For CrPd4 (I4/m), which share of Pd replaced by Pt brings the Debye temperature to 310 K, within 2 K? We calculate it with PET-OMat-S, using UPET. Only 0, 25, 62.5, 75 and 100 % are possible settings for a run here.

We start at 62.5 % and get 300 K.

This is below the target, and one run is not enough to know which way to move. At 25 % the result is 307 K.

A linear estimate through the last two runs points to about 9 %. We run the nearest setting, 0 %, and obtain 315 K.

0 % and 25 % are neighbouring settings, and the target of 310 K lies between their results. Neither result is within the tolerance, though. The closer one is 25 %, at 307 K. A straight line between the two results reaches 310 K at about 16 %.